At which share of Sc replaced by Ti does the shear modulus of ScRu (CsCl type) reach 102 GPa, within 3 GPa? I ran PBEsol calculations in Quantum ESPRESSO 7.5 to find out. For this check, the available settings are 0, 25, 50, 75 and 100 %, so the answer has to come from one of those.

Run 1 at 100 % comes out at 115 GPa. First run: an extreme setting, and the value is too high. There is nothing further out in that direction, so the search moves the other way. 50 % gives 90 GPa. A straight line through the last two runs reaches the target at about 74 %. The nearest available setting is 75 %, which gives 104 GPa. That is within the tolerance, so the search stops here.

Here are all the runs described above, in the order they were made.

| share replaced (%) | shear modulus (GPa) |
|---|---|
| 100 | 115 |
| 50 | 90 |
| 75 | 104 |